## Finding a target minimum direct gap among crystals that contain magnesium

Which of these 15 crystals that contain magnesium reaches a minimum direct gap of 1.26 eV within 0.10 eV? Running them in turn with PBE in CP2K. Mean atomic mass for all candidates, known beforehand:

\begin{tabular}{lrr}
\hline
candidate & structure & mean atomic mass (u) \\
\hline
CaMg2CdS4 & Cm & 41.2 \\
MgZn3F8 & Immm & 31.0 \\
MgZnSn2O6 & Cm & 42.3 \\
MgCdS2 & R-3m & 50.2 \\
La2MgO4 & I4/mmm & 52.3 \\
Ca2MgF6 & P-3m1 & 24.3 \\
BaSrMg4As4 & P-3m1 & 62.2 \\
MgCd3Se4 & Amm2 & 84.7 \\
MgZnO2 & P4/nmm & 30.4 \\
Mg3Zn4CdTe8 & Pm & 91.7 \\
Mg2GeO4 & P-3m1 & 26.5 \\
SrMgHfTiO6 & F-43m & 43.4 \\
YMg2PO6 & Cc & 26.4 \\
MgZn2SeS2 & P3m1 & 49.7 \\
MgZnCd2S4 & P3m1 & 55.3 \\
\hline
\end{tabular}

Earlier results on crystals that contain magnesium: as the mean atomic mass rises, the minimum direct gap mostly falls. A higher mean atomic mass usually means a smaller minimum direct gap. This guides which candidate to try.

First calculation, SrMgHfTiO6: 1.47 eV. The value is too high. With a higher mean atomic mass of 49.7 u, MgZn2SeS2 is next and gives 1.64 eV. Result for MgZn2SeS2 went the wrong way. Mean atomic mass alone does not decide it. Continuing. Over target, so higher mean atomic mass next. Candidate MgZnCd2S4, mean atomic mass 55.3 u. Result: 1.46 eV. From the last two results, a straight line points to a mean atomic mass of about 61.5 u. Ran BaSrMg4As4 (62.2 u): 1.30 eV. This is the one. We stop here.